Goal: a minimum direct gap of 2.341 eV, within 0.100 eV, among 12 crystals of space group C2/m. Candidates are run singly with r2SCAN in VASP.

For each candidate, the volume per atom is available from earlier calculations. The values are as follows.

| candidate | volume per atom (Å³) |
|---|---|
| NaPSe2 | 26.5 |
| SiGe2SnO8 | 9.6 |
| NbGaO4 | 12.5 |
| KAu3S2 | 26.4 |
| YCO | 14.2 |
| Na2LaYO4 | 14.9 |
| HgN2 | 24.9 |
| CdSiO3 | 10.7 |
| In4GeO8 | 13.3 |
| LiAsSe2 | 22.4 |
| Bi4AsIO4 | 20.4 |
| Pb10SeS9 | 26.9 |

In earlier results for crystals of space group C2/m, the volume per atom and the minimum direct gap mostly move in opposite directions. A candidate with a larger volume per atom is therefore expected to have a smaller minimum direct gap.

Candidate one, KAu3S2, yields 1.516 eV.

The result is below target. Next is LiAsSe2, with a smaller volume per atom of 22.4 Å³, giving 0.491 eV.

For LiAsSe2, the result departs from the target despite its volume per atom. The search goes on. In4GeO8 follows, chosen for its smaller volume per atom of 13.3 Å³. Result: 1.923 eV.

A straight-line estimate gives a volume per atom of about 10.6 Å³. Of the remaining candidates, CdSiO3 at 10.7 Å³ is nearest. Result: 2.344 eV.

The result lies within the tolerance, so the search stops at this crystal.